Among 12 films with (0001) faces, the task is to find a crystal whose ionisation energy is 6.071 eV to within 0.100 eV. The ionisation energy is calculated with HSE06, in VASP 6.6.1, candidate by candidate. Before the calculations, the structures were relaxed using PBEsol. For each candidate, the band gap from earlier calculations is as follows.

```
candidate	crystal structure	film	band gap (eV)
Sn3N4(0001)	P6_3/m	3.4 Å	2.294
Al3InO6(0001)	–	9 Å, In at the surface	3.454
Si3N4(0001)	P6_3/m	7.3 Å	3.215
Al2O3(0001)	R-3c	13.0 Å	6.474
Ge4F(0001)	–	13 Å, H-capped, F at the surface	0.842
B6As(0001)	R-3m	7.9 Å	2.215
Ge4Cl(0001)	–	13 Å, H-capped, Cl at the surface	0.859
In2O3(0001)	R-3c	4.8 Å	2.644
SnO2(0001)	P3_221	8.3 Å	3.349
Gd2O3(0001)	P-3m1	17.5 Å	5.261
GeO2(0001)	P3_221	7.6 Å	4.426
Na3Bi(0001)	P6_3/mmc	9.6 Å	0.531
```

Earlier results for films with (0001) faces show that those with a larger band gap mostly have a higher ionisation energy, which guides the choice.

Starting with Al2O3(0001), the calculated ionisation energy is 7.892 eV. That is too high. The next candidate has a smaller band gap: GeO2(0001) (4.426 eV), which gives 9.544 eV. Against the rule of thumb, GeO2(0001) lands further from the target. The band gap alone does not decide the outcome, and the search goes on. As the value is above the target, Na3Bi(0001) is chosen next for its smaller band gap of 0.531 eV. It yields 3.067 eV. A linear estimate from the last two results places the target near a band gap of 2.337 eV. The closest remaining candidate is Sn3N4(0001), at 2.294 eV, which gives 6.854 eV. By a linear estimate, the target corresponds to a band gap of about 1.929 eV. Of the remaining candidates, B6As(0001) is closest at 2.215 eV. Its result is 6.030 eV. This crystal is the one sought, and the search ends.